**Looking through crystals of three elements for a given effective electron mass**

We're looking among 12 crystals of three elements for one with an effective electron mass of 0.70 mₑ, give or take 0.03 mₑ. Each candidate is calculated with r2SCAN in GPAW, one after the other.

We can start from what earlier calculations tell us, namely the band gap of each candidate:

| candidate | band gap (eV) |
|---|---|
| HfSnC2 (P-4m2) | 0.961 |
| ZrCdN2 (P3m1) | 1.667 |
| GePbC2 (P-4m2) | 0.564 |
| ZrSiO4 (P-6m2) | 5.410 |
| Ca3SiO (Imma) | 0.352 |
| CsNa2P (Heusler) | 1.358 |
| GaInS3 (C2/m) | 1.268 |
| Rb3NaH4 (Fmm2) | 3.063 |
| NaGaF4 (Cmcm) | 5.826 |
| ScTaO4 (P2_1) | 3.650 |
| CaZrO3 (P4mm) | 4.107 |
| YScO3 (P3m1) | 4.129 |

We can lean on what is known for crystals of three elements. There, those with a larger band gap have mostly shown a larger effective electron mass, and this guides the choice.

For the first run we take GePbC2 and get 0.07 mₑ. The value is below the target, so we move to Rb3NaH4, with its larger band gap of 3.063 eV. It gives 0.54 mₑ. The linear estimate says a band gap of about 3.914 eV. The best match left is CaZrO3, with 4.107 eV, and it comes out at 0.69 mₑ. Since the result is within the tolerance of the target value, this is the crystal we wanted.